Here it is shown how the thickness of a film with (100) faces can be found at which the band gap of LiSiNO (Pca2_1) equals 5.02 eV to within 0.02 eV. Each run is a calculation with HSE06@PBE in GPAW. Before these calculations, the crystal structures had been relaxed with PBE. The choice of settings is limited, since a run can be set up only at 5.2, 7.9, 10.5 and 13.1 Å.

A value of 4.75 eV is found in the first run, which is made at 5.2 Å. A value that is too low was found at the first setting, which lies at the edge of the available range. All remaining candidates are on one side of it. 10.5 Å is therefore chosen, and the result is 5.02 eV. The target is therefore met within the tolerance, and the search ends here after two runs.